ScAlIn2O6 (R3): the biaxial strain in the (10-10) plane is sought at which the minimum direct gap equals 3.275 eV within 0.010 eV. Runs use r2SCAN in VASP 6.6.1. Runs are available only at -1.2, 0, +1.2 and +2.4 %.

First run, at 0 %: 3.226 eV. Below target, direction not yet known. A second run at +2.4 % yields 3.038 eV. The last change took the value away from the target. At −1.2 %, on the other side, the result is 3.269 eV. The result lies within tolerance. Total: three runs.